We look for the strain along [0001] under uniaxial stress at which the minimum direct gap of MgZnSe2 (P3m1) reaches 2.422 eV, within 0.010 eV, using HSE06@PBE in GPAW. Structural relaxation was done separately, with r2SCAN. Runs can only be done at 0, +1.5, +3 and +4.5 %.

We start at 0 % and obtain 2.642 eV. Since the opening run used a limiting setting and its value was too high, only one side is left to try. Running +1.5 % next gives 2.579 eV. The linear estimate from the last two runs is about +5.2 %. At +4.5 %, the nearest setting available, the result is 2.428 eV. This lies within the tolerance of the target, so the search ends after three runs.

The following table gives each run in turn, from first to last.

| strain (%) | minimum direct gap (eV) |
|---|---|
| 0 | 2.642 |
| 1.5 | 2.579 |
| 4.5 | 2.428 |